For 11 crystals of four elements, the question is which one has an effective electron mass of 0.78 mₑ, give or take 0.02 mₑ. The effective electron mass of each candidate is calculated in turn with LDA in GPAW. For each candidate, the band gap is already known from earlier calculations:

```
candidate	band gap (eV)
Ba2SbPO6 (Fm-3m)	2.0
MgZn2CdO4 (Pmm2)	0.8
Cs2CdHgCl6 (Fm-3m)	0.4
BaAlSiH (P3m1)	0.6
K2PtSeS (Pmmn)	0.9
ZrHf3Pb4S12 (Pm)	0.9
BeCdSeS (P3m1)	1.8
Ba2TaAlO6 (Fm-3m)	3.6
Cs2GePbI6 (Pmc2_1)	2.0
Al2InAsP2 (P3m1)	0.7
GaBiSO6 (P312)	2.4
```

The choice of candidates follows a pattern seen in earlier results for crystals of four elements: a larger band gap mostly comes with a larger effective electron mass.

First in line is Cs2GePbI6, with an effective electron mass of 0.49 mₑ. The result falls short of the target. Moving to a larger band gap, the next candidate is Ba2TaAlO6 (3.6 eV), which gives 0.78 mₑ. That makes it the crystal sought, and the search stops after two runs.